We want the biaxial strain in the (001) plane at which SiGe (zinc blende) has a maximum zone-centre phonon frequency without LO shift of 404.45 cm⁻¹, give or take 0.50 cm⁻¹. The runs below use PBEsol in the unnamed code. For this one, runs can be done at -1, -0.5, 0, +0.5 and +1 % and nowhere in between.

A first calculation at +1 % comes out at 401.83 cm⁻¹. Since the opening run sat at an extreme of the available settings and fell short, there is only one direction left to go. The next choice is therefore 0 %, which gives 406.44 cm⁻¹. A straight line through the last two runs reaches the target at about +0.43 %. The nearest available setting is +0.5 %, which gives 404.20 cm⁻¹. That meets the target within the tolerance, and the search ends here.